**Search over biaxial strain in the (0001) plane for the wanted maximum zone-centre phonon frequency without LO shift of Al2O3 (R3m)**

For Al2O3 (R3m), we are looking for the biaxial strain in the (0001) plane that gives a maximum zone-centre phonon frequency without LO shift of 842.39 cm⁻¹ within 4.00 cm⁻¹. Each run is a SevenNet-l3i5 calculation in SevenNet 0.13.0. For now, the set of settings we can run is limited to -0.75, 0, +0.75 and +1.5 %.

Starting from 0 %, we get 813.99 cm⁻¹.

This falls short of the target, and a single run gives no direction, so we added a run at +0.75 %. The result is 784.86 cm⁻¹.

From the last two points, a straight line hits the target at roughly -0.73 %. The closest setting on offer is -0.75 %, with a result of 844.08 cm⁻¹.

That is within the tolerance, so the search ends here after three runs.